Which of 14 crystals of four elements has a minimum direct gap of 1.09 eV, within 0.10 eV? To find out, the minimum direct gap is calculated with PBEsol in the unnamed plane-wave code for one candidate at a time.

The following table gives the volume per atom for each candidate. All values come from earlier calculations.

| candidate | volume per atom (Å³) |
|---|---|
| Zn2Hg2SeS3 (P3m1) | 23.0 |
| Cs4GeSnCl12 (R-3m) | 30.3 |
| AlGa2AsN2 (C222_1) | 14.2 |
| Zn2CdTe2Se (Cm) | 27.8 |
| Ba2ZrGeO6 (Amm2) | 13.5 |
| Lu3Si5N9O (Pbcm) | 11.5 |
| BaZr2GeO6 (Pmm2) | 14.3 |
| Sr3ZrHf2O9 (P4/mmm) | 13.9 |
| Al2In3SbP4 (Cm) | 24.9 |
| Mg2Zn3CdO6 (Cm) | 12.4 |
| Ag6WGeS8 (Pm) | 21.8 |
| Mg3TeSeS (P3m1) | 27.1 |
| AlGaInSb3 (Imm2) | 30.7 |
| Hf2SnPb3O9 (P4/mmm) | 13.8 |

To guide the choice, we rely on earlier results for crystals of four elements: in these, a larger volume per atom is mostly found together with a smaller minimum direct gap. Starting with AlGa2AsN2, we obtain a minimum direct gap of 0.90 eV. The result lies below the target, and we therefore turn to a crystal with a smaller volume per atom: Mg2Zn3CdO6, whose volume per atom is 12.4 Å³. It gives 1.09 eV. This is close enough to the target of 1.09 eV, so this is the crystal we set out to find.